Which of 9 crystals that contain titanium has a Drude plasma energy of 8.013 eV, within 0.200 eV? The Drude plasma energy is calculated with PBEsol in the unnamed code, one candidate at a time.

Values of the Fermi velocity for all candidates, known from earlier calculations, are given here.

```
candidate	structure	mean Fermi velocity (×10⁵ m/s)
TiPd2Sn	Heusler	3.4
TiN	R3m	2.8
TiPd2	Immm	3.9
TiN	rock salt	7.3
ZrTi2C	Cmmm	2.8
ZrTi2N	Cmmm	3.6
TiN	P6_3/mmc	4.8
Ti2Mo	I4/mmm	2.6
TiW3	Fm-3m	5.9
```

For crystals that contain titanium, previous results suggest a simple guide: where the Fermi velocity is higher, the Drude plasma energy is mostly higher as well. The candidates are picked with this in mind. First calculated is TiN (R3m), and the result is 1.942 eV. Because this is too low, we try TiN (rock salt), which has a higher Fermi velocity (7.3 ×10⁵ m/s), and obtain 7.913 eV. At 7.913 eV, the value for TiN (rock salt) is close enough to 8.013 eV, so the search is complete after two runs.